Search for a wanted shear modulus among crystals of two elements

Among 9 crystals of two elements, the task is to find one with a shear modulus of 67.34 GPa, within 3.00 GPa. The shear modulus is calculated with PET-OMat-S in UPET 0.3.1, one candidate at a time. The table below lists the mean nearest-neighbour distance of every candidate, taken from earlier calculations.

```
candidate    structure  mean nearest-neighbour distance (Å)
LiHf2           I4/mmm                                 3.02
LaSn3       Cu3Au type                                 3.41
Si3Ge             Fmm2                                 2.38
LiMg2            P-3m1                                 3.08
RuW7             P-4m2                                 2.60
Ni3Si       Cu3Au type                                 2.47
Cu2Ag      cubic Laves                                 2.60
CrPt4             I4/m                                 2.74
AlN           P6_3/mmc                                 1.91
```

Since earlier results for crystals of two elements mostly pair a larger mean nearest-neighbour distance with a lower shear modulus, the mean nearest-neighbour distance of each candidate serves as a guide to its shear modulus. A first calculation for Ni3Si gives a shear modulus of 110.61 GPa. Since the value is too high, the next choice is LiHf2, with a larger mean nearest-neighbour distance of 3.02 Å. The result is 28.73 GPa. A straight line through the last two results puts the target at a mean nearest-neighbour distance of about 2.76 Å. Of the candidates left, CrPt4 comes nearest, at 2.74 Å, and it gives 80.49 GPa. After three runs, the search ends without a match. The results so far, together with the rule that guided the search, place the wanted crystal at a mean nearest-neighbour distance between 2.74 Å and 3.02 Å. None of the remaining candidates falls in that range. The closest result was that of CrPt4, at 80.49 GPa.